The task is to find the biaxial strain in the (0001) plane at which MoSeS (P6_3mc) has a volume per atom of 19.257 Å³. A deviation of 0.030 Å³ is allowed. Each run is a calculation with MACE-MPA-0+D3(BJ), done in MACE. Calculations are available only at 0, +0.8, +1.6 and +2.4 %.

We start at 0 %. The result is 18.809 Å³. The value so far is too low. We know that stretching a crystal usually gives it more volume. So the next setting is +0.8 %, on the side this points to. It gives 19.042 Å³. A straight line through the last two runs reaches the target at about +1.54 %. The nearest setting available is +1.6 %. It gives 19.273 Å³. The result lies within the tolerance. We are done after three runs.

Here are the runs from this exercise, listed in the order they were made.

```
strain (%)  volume per atom (Å³)
0                         18.809
0.8                       19.042
1.6                       19.273
```